Looking through crystals that contain aluminium for a given Debye temperature

We have 9 crystals that contain aluminium and want one whose Debye temperature is 529.7 K, plus or minus 9.0 K. One candidate at a time, we calculate it with SevenNet-l3i5 in SevenNet. For each candidate the mean atomic mass is already available, as listed below.

| candidate | structure | mean atomic mass (u) |
|---|---|---|
| Al5CuRu | P-6m2 | 43 |
| Al2Ga2PN3 | Pm | 33 |
| Al4SeCN2 | I-42m | 28 |
| TiNbAlC | P-6m2 | 45 |
| AlBP2 | P-4m2 | 25 |
| AlInFe6C2 | Fm-3m | 50 |
| AlGa4InN6 | P3m1 | 42 |
| Al2GaIn2P5 | R3m | 51 |
| ScAlIn2O6 | R3 | 40 |

For crystals that contain aluminium, the mean atomic mass and the Debye temperature have mostly moved in opposite directions in earlier results: a higher mean atomic mass, a lower Debye temperature. That tells us where to look next.

1. So we try AlBP2 first, and the Debye temperature is 621.2 K.
2. We're over the target, so the next candidate should have a higher mean atomic mass. Al2Ga2PN3 has 33 u, and it comes out at 523.2 K.

This result falls within the tolerance, which makes this crystal the one being looked for.